This section searches for the strain along [0001] under uniaxial stress that brings the effective electron mass of SiC (R3m) to 0.418 mₑ, within 0.005 mₑ. All runs use PBE in VASP. The calculations are possible at -3.6, -2.4, -1.2 and 0 % and at no other setting.

The search starts at 0 %, where the result is 0.516 mₑ. I start at one end of the range, and the result is too high. This leaves settings on one side only. With -2.4 %, the value becomes 0.420 mₑ. Since the value is within the tolerance, the search ends.